The search covers 11 crystals that contain hafnium and looks for a volume per atom of 12.2 Å³, allowing 0.5 Å³. Candidates are calculated singly with SevenNet-l3i5+D3(BJ), using SevenNet 0.13.0. The table below gives the mean atomic mass of each candidate, which is available before the search begins.

```
candidate,structure,mean atomic mass (u)
Hf2Se3S,P-3m1,104.3
HfSe2,CdI2 type,112.1
NaHfNbPbO6,F-43m,59.8
Ba4ZrHf2PbO12,I4/mmm,69.8
ZrHf2TiO8,P-42m,52.0
BaCaHf2O6,P4/mmm,63.0
Zr2HfTiO8,Pmm2,44.7
HfSi4GeN8,Pm,34.0
ZrHf2SiO8,I-4m2,50.4
HfPbO3,P4mm,86.7
Sr2HfSnO6,P4/mbm,56.8
```

The choice is guided by earlier results for crystals that contain hafnium, where the volume per atom is mostly larger when the mean atomic mass is higher. The search starts with Ba4ZrHf2PbO12, and the calculation gives 15.0 Å³. Since the result lies above the target, a crystal with a lower mean atomic mass is taken next: Sr2HfSnO6, at 56.8 u, which gives 13.6 Å³. The linear estimate from the last two results is a mean atomic mass of about 43.8 u. Among those left, Zr2HfTiO8 lies closest (44.7 u) and gives 11.0 Å³. From the last two points, a linear estimate suggests a mean atomic mass of roughly 50.3 u. The candidate nearest to this is ZrHf2SiO8, with 50.4 u, and its result is 12.1 Å³. With this value the crystal meets the requirement, and no further candidates need to be calculated.